We want to find the biaxial strain in the (0001) plane at which GaSe (R3m) has a mean nearest-neighbour distance of 2.4434 Å, within 0.0008 Å. The runs are done with MACE-MPA-0+D3(BJ) in MACE. Keep in mind that calculations are available only at -0.75, 0, +0.75 and +1.5 %, so the answer has to be one of these settings.

Starting at 0 %, we find 2.4492 Å. So far the result is too high. Recall that stretching a crystal usually moves its atoms apart. Following that, we try -0.75 % next and obtain 2.4438 Å. This is within the tolerance, so the search stops here.